We look for a minimum direct gap of 0.753 eV, within 0.100 eV, among 9 films with (100) faces. Each candidate is calculated in turn with PBEsol in VASP.

The mean nearest-neighbour distance of each candidate is known from earlier calculations:

\begin{tabular}{lrrr}
\hline
candidate & crystal structure & film & mean nearest-neighbour distance (Å) \\
\hline
CsCNO(100) & Pnma & 11.7 Å & 1.67 \\
CsInSe3(100) & P2\_1/c & 8.0 Å & 2.72 \\
SnO2(100) & P4\_2/mnm & 7.2 Å & 2.03 \\
Al2Ga2In2Sb3As3(100) & – & 8 Å, Sb at the surface & 2.52 \\
Y2Si3N4O3(100) & P-42\_1m & 11.4 Å & 1.75 \\
In3As2P(100) & Imm2 & 6.4 Å & 2.57 \\
Pb5TeSe4(100) & C2/m & 6.3 Å & 2.85 \\
GaNO4(100) & I-4 & 4.5 Å & 1.42 \\
ScInN2(100) & C2/m & 6.9 Å & 2.22 \\
\hline
\end{tabular}

For films with (100) faces, earlier results suggest that mean nearest-neighbour distance and minimum direct gap move in opposite directions: a larger mean nearest-neighbour distance usually means a smaller minimum direct gap. This is how the candidates are chosen.

The first candidate is ScInN2(100), with a minimum direct gap of 1.866 eV.

Since the value lies above the target, we take CsInSe3(100), whose mean nearest-neighbour distance is larger at 2.72 Å. Its result is 1.766 eV.

Above the target. Next is Pb5TeSe4(100), with a mean nearest-neighbour distance of 2.85 Å, which is larger. The calculation gives 0.583 eV.

The runs are finished, with no crystal reaching the target. The search rule and the results collected so far suggest a mean nearest-neighbour distance between 2.72 Å and 2.85 Å. Among the candidates not yet tried, none falls between these two values. The best result came from Pb5TeSe4(100), at 0.583 eV.